We look for the biaxial strain in the (010) plane at which SiGe7 (Cm) has a volume per atom of 22.85 Å³, within 0.07 Å³. The runs use PBE in GPAW 26.7.0. The available settings are -2, -1, 0, +1 and +2 %. No other settings can be run.

Starting at -2 % yields 22.73 Å³. The current value is too low, and stretching a crystal usually gives it more volume. We therefore try 0 % and get 23.44 Å³. The target lies between the results at -2 % and 0 %. So we try -1 %, between them. It gives 23.08 Å³. We found no setting within the tolerance. The target of 22.85 Å³ lies between the values for -2 % and -1 %. Of these, -2 % is closer, at 22.73 Å³. Interpolating between the two gives roughly -1.7 %.